# Search among crystals that contain carbon for a crystal with a given bulk modulus

Among 11 crystals that contain carbon, we look for one with a bulk modulus of 288.8 GPa within 8.0 GPa, calculating candidates one at a time with LDA in GPAW.

The formation energy of each candidate, known from earlier calculations, is listed below.

| candidate | formation energy (eV/atom) |
|---|---|
| Ge3C (P-4m2) | 0.539 |
| ScB2C2 (P4/mbm) | −0.452 |
| Sc3InC (Pm-3m) | −0.766 |
| TiSiC2 (P-4m2) | −0.011 |
| TiSi2C3 (I-4m2) | −0.083 |
| V2CO (R-3m) | −1.380 |
| TiC (rock salt) | −0.921 |
| TiTaC2 (P4/mmm) | −0.871 |
| SiC (zinc blende) | −0.257 |
| HfTaC2 (P4/mmm) | −0.872 |
| Ta2NbC3 (P-3m1) | −0.687 |

The choice uses the trend found earlier for crystals that contain carbon: a higher formation energy mostly comes with a lower bulk modulus.

The search begins with ScB2C2, with a bulk modulus of 206.5 GPa. A lower formation energy should raise the result, so TiC (−0.921 eV/atom) is calculated next, giving 285.1 GPa. This is the crystal sought, and the search ends.